Finding the share of Zr replaced by W that gives ZrO2 (P2_1/c) its wanted lattice parameter b

At which share of Zr replaced by W does the lattice parameter b of ZrO2 (P2_1/c) reach 4.7372 Å, within 0.0300 Å? Calculations with r2SCAN in VASP answer this. Only the settings 0, 25, 50, 75 and 100 % are available for a run, and the search stays within them.

A first run at 50 % returns 5.0537 Å. Too high, and with only one run we cannot yet choose a direction. At 0 %, the second run yields 5.2294 Å. This moves away from the target. We therefore turn to the other side and try 100 %, which yields 4.5346 Å. From a straight line through the last two points, the target lies at about 71 %. The nearest setting, 75 %, gives 4.7482 Å. The result falls within the tolerance, which completes the search.